Finding the pressure that gives Al2Cu (antifluorite) the wanted mean nearest-neighbour distance

The question addressed here is at which pressure the mean nearest-neighbour distance of Al2Cu (antifluorite) reaches 2.4175 Å, within 0.0060 Å, and calculations with GPAW at the PBEsol level are used to answer it. Only the settings 0, 5, 10 and 20 GPa are accessible to the calculations, which restricts the comparison to these points.

A calculation at 0 GPa provides the starting value of 2.4849 Å. The result so far was too high, and since pressure usually brings the atoms closer together, the next run used 10 GPa, which gave 2.4188 Å. As this result falls within the tolerance around the target of 2.4175 Å, the search stopped at this point.